Runs with PBEsol in VASP 6.6.1 are to find the strain along [001] under uniaxial stress at which the minimum direct gap of BC2N (P222_1) is 1.881 eV, within 0.010 eV. Only -1, 0, +1 and +2 % are available as settings.

Start at +2 %, giving 2.116 eV. Value too high at the extreme setting of the first run. That leaves settings on one side only. Next: 0 %, giving 1.992 eV. The last two points, joined by a straight line, give about -1.8 %. Closest available is -1 %, giving 1.887 eV. The target of 1.881 eV is met within tolerance, so the search stops here.